Which of 12 crystals that contain sulfur has a mean nearest-neighbour distance of 2.77 Å, within 0.02 Å? The mean nearest-neighbour distance is calculated for one candidate at a time with PBEsol in GPAW.

The following table lists the candidates with their mean atomic mass, which is known beforehand.

```json
[
  {"candidate": "MgZnCd2S4", "structure": "P3m1", "mean atomic mass (u)": 55.34},
  {"candidate": "In2TeS2", "structure": "I4/mmm", "mean atomic mass (u)": 84.27},
  {"candidate": "Ti3P2S3", "structure": "P-62m", "mean atomic mass (u)": 37.72},
  {"candidate": "WSnSeS3", "structure": "Ima2", "mean atomic mass (u)": 79.62},
  {"candidate": "LaInTeS", "structure": "R3m", "mean atomic mass (u)": 103.35},
  {"candidate": "Cd2TeS", "structure": "P3m1", "mean atomic mass (u)": 96.12},
  {"candidate": "Mg2Cd2SeS3", "structure": "P3m1", "mean atomic mass (u)": 56.07},
  {"candidate": "NbInS2", "structure": "P-6m2", "mean atomic mass (u)": 67.96},
  {"candidate": "MnS", "structure": "R-3m", "mean atomic mass (u)": 43.50},
  {"candidate": "Al8C4S3O", "structure": "R3m", "mean atomic mass (u)": 23.50},
  {"candidate": "Cd4TeSeS2", "structure": "Cmmm", "mean atomic mass (u)": 90.04},
  {"candidate": "ScAg2SbS4", "structure": "P2/m", "mean atomic mass (u)": 63.84}
]
```

In earlier results for crystals that contain sulfur, those with a higher mean atomic mass mostly also had a larger mean nearest-neighbour distance. This trend is used to decide which candidate to try next. Starting with Ti3P2S3, the calculated mean nearest-neighbour distance is 2.42 Å. The value is too low. We move to a higher mean atomic mass and take NbInS2 (67.96 u), which gives 2.52 Å. Since the value is too low, the next crystal should have a higher mean atomic mass. The choice is Cd4TeSeS2, at 90.04 u, and it yields 2.78 Å. That is within the tolerance, so this is the crystal the search was meant to find.